Using vdW-DF-C09 in SIESTA, I searched for the pressure at which Fe2GeP (P-6m2) has a volume per atom of 11.95 Å³, with a tolerance of 0.03 Å³. Only a fixed set of settings was available for the calculations, namely 0, 2.5, 5, 7.5 and 10 GPa, so the answer has to be one of these.

I started at 0 GPa, which gives 12.57 Å³. It is known that pressure lowers the volume per atom. As the result up to this point was too high, this pointed towards 5 GPa, which gave 12.24 Å³. A linear estimate from the last two runs puts the target at roughly 9.4 GPa, so the next run was at 10 GPa, the closest setting available. It gives 11.97 Å³. This is within the tolerance: 10 GPa gives 11.97 Å³, so three runs were enough to reach 11.95 Å³.